Here the task is to find, among 13 crystals of three elements, a crystal whose minimum direct gap is 0.425 eV, with a tolerance of 0.100 eV. Each candidate is calculated separately with rev-vdW-DF2, running VASP 6.6.1.

The table below lists the formation energy of every candidate, taken from earlier calculations.

<table>
<tr><th>candidate</th><th>structure</th><th>formation energy (eV/atom)</th></tr>
<tr><td>Zn3SnS4</td><td>Pm</td><td>−0.65</td></tr>
<tr><td>In2SeS</td><td>P-6m2</td><td>−0.53</td></tr>
<tr><td>ZrSeS</td><td>P-3m1</td><td>−1.36</td></tr>
<tr><td>Bi2TeO2</td><td>R3m</td><td>−0.75</td></tr>
<tr><td>Al6Se5S</td><td>Cm</td><td>−0.78</td></tr>
<tr><td>Cd2Bi2Se5</td><td>P-3m1</td><td>−0.44</td></tr>
<tr><td>LaScO3</td><td>Pnma</td><td>−3.79</td></tr>
<tr><td>WMoSe4</td><td>P-6m2</td><td>−0.62</td></tr>
<tr><td>Mg3ICl5</td><td>P31m</td><td>−1.93</td></tr>
<tr><td>MgSn2O3</td><td>P4mm</td><td>−1.77</td></tr>
<tr><td>Pb4SeS3</td><td>P4/mmm</td><td>−0.63</td></tr>
<tr><td>BiSBr</td><td>Pmmn</td><td>−0.69</td></tr>
<tr><td>W2Se3S</td><td>P-6m2</td><td>−0.65</td></tr>
</table>

Earlier results tell me that, for crystals of three elements, the minimum direct gap mostly goes down when the formation energy goes up. This guides which candidate I try next.

Starting with LaScO3, I get 3.917 eV.

Too high, then. I move to ZrSeS, whose formation energy is higher at −1.36 eV/atom, and get 1.156 eV.

Since the value lies above the target, I choose a crystal with a higher formation energy. This is Al6Se5S (−0.78 eV/atom), which gives 1.364 eV.

This goes against the rule of thumb: Al6Se5S takes me further from the target. So the formation energy is not the whole story, and I keep going. Since the value lies above the target, I choose a crystal with a higher formation energy. This is Cd2Bi2Se5 (−0.44 eV/atom), which gives 0.259 eV.

From a linear estimate based on the last two results, the target should lie near a formation energy of −0.49 eV/atom. The closest remaining candidate is In2SeS (−0.53 eV/atom). It gives 0.387 eV.

This is close enough to the target of 0.425 eV, so I stop here with this crystal after five runs.